### On the choice of share of Si replaced by C for a given mean nearest-neighbour distance of Si (P4_32_12)

The aim is to find the share of Si replaced by C at which the mean nearest-neighbour distance of Si (P4_32_12) reaches 2.36 Å, within 0.04 Å. This is determined by a series of r2SCAN calculations in VASP 6.6.1. Within this study, a crystal can be evaluated at 0, 33.3, 58.3, 75 and 100 % only.

The search begins at 100 %, where the result is 1.57 Å.

The initial calculation was made at an extreme setting and produced a value below the target. This leaves only settings on one side, and the search proceeds to 75 %, for which the result is 1.67 Å.

The direction of the last step was correct, but its size was insufficient. At 33.3 %, further along, the result is 1.93 Å.

Although the change was in the right direction, the target was not reached. Continuing to 0 % yields 2.36 Å.

The result lies within the tolerance, so the search is concluded.